## Identifying a crystal with a chosen volume per atom among crystals that contain oxygen

Which of 11 crystals that contain oxygen has a volume per atom of 15.9 Å³, within 0.1 Å³? We calculate the volume per atom one candidate at a time with PBE in Quantum ESPRESSO 7.5. Known values of mean atomic mass for the candidates are as follows.

```
candidate	structure	mean atomic mass (u)
PbZrO3	I4/mcm	69.3
PbSb2O6	P-31m	60.7
Li2WO4	spinel	37.4
CdSiO3	Cm	37.7
Ba2VRuO6	P4/mmm	52.3
Ba3ZrTi2O9	Cmmm	49.5
ZnIn4CuO8	F-43m	51.2
Ag3SbO4	P-43n	63.7
LaTaPb2O6	R-3	83.0
ScCuSn2O6	R3	44.2
ScInO3	R-3c	41.6
```

Among crystals that contain oxygen, previous calculations indicate that those with a higher mean atomic mass tend to have a larger volume per atom. The search uses this trend. The first candidate is Ba3ZrTi2O9, with a volume per atom of 13.8 Å³. To raise the result, the search moves to a higher mean atomic mass with PbZrO3 (69.3 u), which gives 14.4 Å³. This is too low, so a crystal with a higher mean atomic mass follows: LaTaPb2O6, with 83.0 u. It gives 15.9 Å³. This is the crystal sought, and the search ends after three runs.